## A target minimum direct gap among crystals that contain germanium

Using GPAW with HSE06@PBE, we calculate the minimum direct gap of 9 crystals that contain germanium one at a time until one comes within 0.080 eV of 5.285 eV. We used crystal structures relaxed earlier with PBEsol.

Below we list the mean atomic mass, which is already available for all candidates.

| candidate | structure | mean atomic mass (u) |
|---|---|---|
| SiGe2SnO8 | P1 | 35.0 |
| Ge2SnO6 | C2/c | 40.0 |
| Rb8GeSnS8 | F-43m | 62.9 |
| Zr2HfGeO8 | Pmm2 | 46.8 |
| Ge3SnTe4 | C2/m | 105.9 |
| HfSi2GeO8 | I-4m2 | 36.3 |
| ZrSiGeN4 | I2_12_12_1 | 35.4 |
| SiGeSn2O8 | Pmmm | 38.8 |
| HfSi2Ge3N8 | Pm | 40.3 |

The choice is guided by earlier results for crystals that contain germanium: those whose mean atomic mass is higher mostly have a minimum direct gap that is smaller.

1. The search opens with HfSi2Ge3N8, and its minimum direct gap is 3.788 eV.
2. Too low, so a lower mean atomic mass is called for. The next choice is SiGe2SnO8, at 35.0 u, and it yields 5.233 eV.

This is the crystal we were looking for, so the search stops here.